# How the shear strain between [11-20] and [1-100] changes the minimum direct gap of Al3SbAs2 (P3m1)

The target is a minimum direct gap of 0.50 eV for Al3SbAs2 (P3m1). A deviation of up to 0.01 eV is acceptable. We change the shear strain between [11-20] and [1-100] and calculate with PBE in GPAW. The crystal structures were relaxed before these calculations. This was done with another method, PBEsol. Keep in mind that only a few settings are available. They are 0, +1.5, +3 and +4.5 %.

We begin at +3 %. The first run gives 0.58 eV.

The result is above the target. We do not yet know the direction to move. We try +1.5 % and get 0.65 eV.

From the last two runs, a linear estimate gives about +4.7 %. The nearest available setting is +4.5 %. It yields 0.50 eV.

This value lies within the tolerance. The search ends after three runs.

For reference, the following table collects all the runs in the order we made them.

| strain (%) | minimum direct gap (eV) |
|---|---|
| 3 | 0.58 |
| 1.5 | 0.65 |
| 4.5 | 0.50 |